# Screening of crystals of space group Amm2 for a target effective electron mass

A search is made among 8 crystals of space group Amm2 for an effective electron mass of 0.479 mₑ, within 0.010 mₑ. One candidate at a time is calculated, with r2SCAN+rVV10 in VASP 6.6.1. A separate r2SCAN relaxation preceded these calculations. Known minimum direct gap of the candidates, from previous calculations:

```
candidate  minimum direct gap (eV)
Zr2HfGeO8                      3.2
K2NbSbO6                       2.2
ZrSiPb2O6                      2.7
KHf2AlO6                       3.5
KLaHf2O6                       4.3
ZrSiGe2O6                      3.4
Zr2HfSiO8                      4.2
ZrSiSn2O6                      2.3
```

Previous results for crystals of space group Amm2 indicate that a larger minimum direct gap mostly comes with a larger effective electron mass. Candidates were chosen with this in mind.

First candidate: ZrSiSn2O6. Result: 0.338 mₑ.

Below target, so the next candidate has a larger minimum direct gap: ZrSiPb2O6 at 2.7 eV, giving 0.315 mₑ.

Against the rule of thumb, ZrSiPb2O6 moved the result away from the target. Clearly the minimum direct gap is not the only factor, and the search goes on. Since the last value falls short of the target, a candidate with a larger minimum direct gap is chosen. KHf2AlO6 (3.5 eV) gives 0.502 mₑ.

A straight line through the last two points meets the target at a minimum direct gap of about 3.4 eV. ZrSiGe2O6 is taken as nearest, at 3.4 eV, and gives 0.476 mₑ.

This crystal matches the target, so the search is stopped. Total: four runs.